The pressure is sought at which the minimum direct gap of LiSbO2 (P3m1) comes to 1.315 eV, to within 0.060 eV. Runs use WC with FLEUR. The geometries were relaxed with PBE+D3(BJ) prior to these calculations. The answer is limited to the computed settings, which are 0, 1, 2 and 4 GPa.

The search begins at 0 GPa with a result of 1.684 eV. A value above the target at the end of the range leaves only one direction open. The run with 1 GPa comes next and gives 1.551 eV. The last two results, joined by a straight line, point to about 2.8 GPa. At 2 GPa, the nearest setting, the result is 1.435 eV. Drawing a straight line through the last two runs puts the target near 3.0 GPa. The closest available setting is 4 GPa, which gives 1.148 eV. The search ends without a setting that satisfies the tolerance. The results for the neighbours 2 GPa and 4 GPa lie on either side of 1.315 eV. The better of the two is 2 GPa, at 1.435 eV. Linear interpolation between them suggests a setting of about 2.8 GPa.